We search 13 crystals that contain oxygen for an effective hole mass of 0.436 mₑ, within 0.090 mₑ, calculating one candidate at a time with OFR2 in VASP 6.6.1.

Previous calculations supply the following values of band gap:

```
candidate  structure  band gap (eV)
Bi4TeSO4        Cmmm          0.394
HfGeO4      I4_1/amd          4.312
AlGaAg2O4      P-6m2          1.052
HfZn2SiO6         R3          3.554
Y2TaNbO8          P2          3.616
LaLuAl2O6     P4/mmm          3.314
Zn2SiSnO6         R3          2.131
Sr2CaO3        P-3m1          3.374
LuYAl2O6      P4/mmm          3.041
Ba2TaAsO6      Fm-3m          2.253
TiGeN2O           Cc          2.696
HfSiO4      I4_1/amd          5.496
Hf2SiGeO8      I-4m2          4.950
```

Earlier results for crystals that contain oxygen show that those with a larger band gap mostly have a larger effective hole mass. This guides the choice among the candidates. For HfGeO4, calculated first, the result is 2.363 mₑ. The result is above the target. We turn to AlGaAg2O4, whose band gap is smaller at 1.052 eV, and obtain 1.212 mₑ. To lower the result, we choose Bi4TeSO4, whose band gap of 0.394 eV is smaller. The calculation gives 0.491 mₑ. The search stops here, since this crystal meets the requirement. It took three runs.